Adjusting biaxial strain in the (010) plane to reach a chosen density in Ti4TaNb2Al9 (Pmmm)

Goal: a density of 5.33 g/cm³ (within 0.01 g/cm³) for Ti4TaNb2Al9 (Pmmm), to be reached by adjusting the biaxial strain in the (010) plane. All runs used LDA in VASP 6.6.1. Runs were possible only at 0, +1, +2 and +3 %.

A first calculation at +3 % gave 5.11 g/cm³. The value so far was too low. Since stretching a crystal usually lowers its density, the next run used +2 %, on the side this pointed to, and gave 5.19 g/cm³. A linear estimate placed the target at about +0.3 %. The run was made at 0 % instead, as the nearest possible setting, and gave 5.34 g/cm³. This result was close enough to the target of 5.33 g/cm³, within the tolerance, and the search was finished.